The task is to find which of 11 crystals that contain hydrogen has a density of 4.19 g/cm³, within 0.20 g/cm³. We shall calculate the density with PET-OMat-S in UPET, taking one candidate after another.

The following table gives the mean atomic mass of each candidate. These values are already known.

| candidate | mean atomic mass (u) |
|---|---|
| Na2SbH2Cl (Pm) | 34.20 |
| LiCuH2 (I-42d) | 18.13 |
| AlGa3H12 (R-3m) | 15.52 |
| TaHO3 (R3c) | 45.99 |
| Sr2AlGaSi2H2 (Pm) | 41.27 |
| BaH2 (Pnma) | 46.45 |
| YHSe (P-6m2) | 56.30 |
| HfV2H4 (I4_1/a) | 40.63 |
| K3NaH4 (Pmmm) | 18.04 |
| Ni2PbAs2H2O10 (C2/m) | 37.44 |
| Ca2ZnGe3H2 (Pm) | 45.68 |

Among crystals that contain hydrogen, a higher mean atomic mass has mostly gone with a higher density in earlier results, and this helps us decide what to try next.

Our first calculation is for K3NaH4, and it gives 1.43 g/cm³.

We are below the target, so we go to Na2SbH2Cl, whose mean atomic mass is higher at 34.20 u. This gives 2.44 g/cm³.

The result is below the target, so the next candidate should have a higher mean atomic mass. We choose Ca2ZnGe3H2, with 45.68 u, and get 4.26 g/cm³.

The result is near enough to 4.19 g/cm³, and this crystal is the one we wanted.